To find the biaxial strain in the (0001) plane that gives Al2In2SbN3 (P3m1) a density of 5.88 g/cm³ (within 0.02 g/cm³), we ran a series of r2SCAN+D3(BJ) calculations in VASP 6.6.1. Only the settings -3, -2, -1 and 0 % can be used here, so any value in between has to be judged from these runs.

A first calculation at 0 % returns 5.67 g/cm³. The current value is too low, and stretching a crystal usually lowers its density. This points to -2 % as the next setting. The run gives 5.87 g/cm³. This falls inside the tolerance, so no further runs are needed. In total the search took two runs.